**Which of the crystals of four elements has the effective electron mass we are after?**

In this exercise, we search 11 crystals of four elements for one with an effective electron mass of 0.38 mₑ, to within 0.03 mₑ. Each candidate is calculated separately with BLYP in SIESTA 5.4.2. All calculations start from structures relaxed beforehand with PBE.

The table below lists the band gap for each candidate, taken from earlier calculations.

\begin{tabular}{lrr}
\hline
candidate & structure & band gap (eV) \\
\hline
NaScSn2O6 & I-42m & 1.363 \\
Al2GeSnO6 & R3 & 1.214 \\
ScGaIn3N5 & R3m & 0.449 \\
MgZn4Se4S & R3m & 1.494 \\
Al4GaAs4P & R3m & 1.339 \\
NaZr2HO5 & Cm & 2.814 \\
SrAl2SnO6 & R3 & 2.174 \\
CsAgAuCl3 & Ama2 & 1.996 \\
Cs2Ca2Br3Cl3 & P-6m2 & 4.375 \\
Y3GaIn2N6 & P4mm & 0.351 \\
La2YAlO6 & P4/mmm & 1.982 \\
\hline
\end{tabular}

To choose the next candidate, we use a trend seen in earlier results for crystals of four elements: those with a larger band gap mostly have a larger effective electron mass.

The first candidate is NaScSn2O6, and its effective electron mass comes out as 0.32 mₑ.

We need a higher result, which points to a larger band gap. MgZn4Se4S, with 1.494 eV, gives 0.13 mₑ.

Unexpectedly, MgZn4Se4S lands further from the target than before. The band gap alone does not decide the result. We keep searching. Since we are below the target, we move to a larger band gap and try SrAl2SnO6, with a band gap of 2.174 eV. This gives 0.37 mₑ.

We are within the tolerance now, so the search stops here with this crystal after three runs.